Using r2SCAN in VASP, we calculate the lattice parameter a of 8 crystals of space group P4_2/mnm that contain iron one by one until we find a value within 0.090 Å of 6.170 Å. The candidates and their known mean atomic mass are listed below.

```
candidate  mean atomic mass (u)
Tl3Fe                     167.2
FeF2                       31.3
Fe2TeO6                    37.3
In3Fe                     100.1
Fe2TeSe6                   79.2
Ta2FeO6                    57.1
Ga3Fe                      66.3
Fe2TeS6                    48.0
```

Earlier results for crystals of space group P4_2/mnm that contain iron show that those with a higher mean atomic mass mostly have a larger lattice parameter a. We use this to guide the choice of the next candidate.

1. The calculation for Tl3Fe, our first candidate, returns 7.069 Å.
2. Too high. We move to a crystal with a lower mean atomic mass, namely In3Fe (100.1 u), which gives 6.825 Å.
3. That is above the target, so the next candidate should have a lower mean atomic mass: Ga3Fe, whose mean atomic mass is 66.3 u. It gives 6.186 Å.

That meets the requirement, and this crystal is the one the search was after. The search took three runs.